# The share of Ni replaced by Pt at which CoNi3 (Cu3Au type) reaches a chosen volume per atom

We look for the share of Ni replaced by Pt that brings the volume per atom of CoNi3 (Cu3Au type) to 11.257 Å³, allowing a deviation of 0.090 Å³. Each run uses EAM in LAMMPS. Runs are possible at 0, 16.7, 66.7, 83.3 and 100 % and at no other setting.

A first run is made at 0 %, and it gives 10.961 Å³.

Next comes 66.7 %, which gives 12.751 Å³. It is chosen because the first run, made at the extreme setting, gave a value that was too low, so only settings on the opposite side are left to try.

The linear estimate from the last two runs is about 11 %. The closest setting we can use is 16.7 %, and there the result is 11.194 Å³.

The search is therefore complete after three runs, with the result within the tolerance.